Selecting a crystal from crystals that contain tin by its density

Which of 13 crystals that contain tin has a density of 5.51 g/cm³, within 0.20 g/cm³? We calculate the density one candidate at a time with PET-OMat-S in UPET. For each candidate, the mean atomic mass is already available, as shown in the following table.

| candidate | mean atomic mass (u) |
|---|---|
| NiAuSn6Bi2 (C2) | 138.59 |
| Sn3P2N2 (P2_1/m) | 63.73 |
| CsNaSnN2 (P-4m2) | 60.52 |
| SiSn11 (Cm) | 111.16 |
| Ge4SnTe3Se2 (I4mm) | 95.00 |
| Sn6Te3Se2S (C2/m) | 107.09 |
| LuCo2GeSn (I4mm) | 96.84 |
| SiSnC8 (Cm) | 24.29 |
| Si4Sn (C2) | 46.21 |
| ZrHfSn2S8 (C222) | 63.63 |
| ZrHfSn2O8 (Pmmm) | 52.93 |
| Sn4P3 (R-3m) | 81.11 |
| NiAgSn8 (C222) | 111.62 |

Previous results for crystals that contain tin suggest that their density mostly rises with the mean atomic mass, being higher where the mean atomic mass is higher. This relation guided which candidates were tried. The first candidate is Sn6Te3Se2S, whose density comes out as 5.99 g/cm³. With the result too high, the search moves to Ge4SnTe3Se2, whose mean atomic mass of 95.00 u is lower, and obtains 5.74 g/cm³. From the last two results, a linear estimate suggests a mean atomic mass of about 83.88 u. Among the remaining crystals, Sn4P3 (81.11 u) lies nearest and gives 5.54 g/cm³. Since this result lies within the tolerance, the crystal is the one sought, and no further candidates were needed.